We seek the thickness of a film with (001) faces at which Cu2Pt (I4/mmm) has a density of states near the Fermi level of 0.417 states/eV per atom, to within 0.004 states/eV per atom. The answer comes from LDA calculations run in Quantum ESPRESSO. Before these calculations, all structures had been relaxed with PBEsol. The accessible settings are limited to 4.9, 9.8, 14.7 and 19.6 Å.

The search begins at 19.6 Å, which yields 0.401 states/eV per atom. The first run used an extreme setting, and its value was too low. Only settings on one side therefore remain. The next run uses 14.7 Å. It gives 0.405 states/eV per atom.

The last change brought the value closer without reaching the target. A further step to 9.8 Å gives 0.415 states/eV per atom. This lies within the tolerance of the target, and the search ends.

The following table summarizes every run in chronological order.

<table>
<tr><th>thickness (Å)</th><th>DOS within 0.2 eV of the Fermi level (states/eV per atom)</th></tr>
<tr><td>19.6</td><td>0.401</td></tr>
<tr><td>14.7</td><td>0.405</td></tr>
<tr><td>9.8</td><td>0.415</td></tr>
</table>